I looked for the pressure at which Ta2O5 (C2/c) has a band gap of 5.653 eV, allowing 0.010 eV either way, and used HISS in the unnamed plane-wave code for every run. The structures used here had already been relaxed with r2SCAN. The settings are limited to 0, 3, 6 and 9 GPa, so any run has to use one of them.

I began with a run at 0 GPa and got 5.506 eV.

Starting from the extreme setting gave a result below the target, so there was only one direction left to go. I moved to 3 GPa, and the result was 5.589 eV.

Drawing a straight line through the last two results, I expected the target near 5.3 GPa. The closest setting I could use was 6 GPa, which gave 5.655 eV.

Since this lies within the tolerance, no further runs were needed. The search took three runs in total.